Calculations with HSE06@PBE in GPAW 26.7.0 are used to find a pressure for BaHf2PbO6 (P4/mmm). At that setting, the minimum direct gap should equal 4.964 eV within 0.008 eV. A prior relaxation with PBEsol provided the crystal structures. Calculations are available only at the following settings: 0, 2.5, 5 and 7.5 GPa.

We begin at 2.5 GPa. The result is 5.027 eV. The result lies too high. A single run cannot tell us the direction. A second run at 0 GPa gives 4.969 eV. This lies within the tolerance of the target, so the search ends.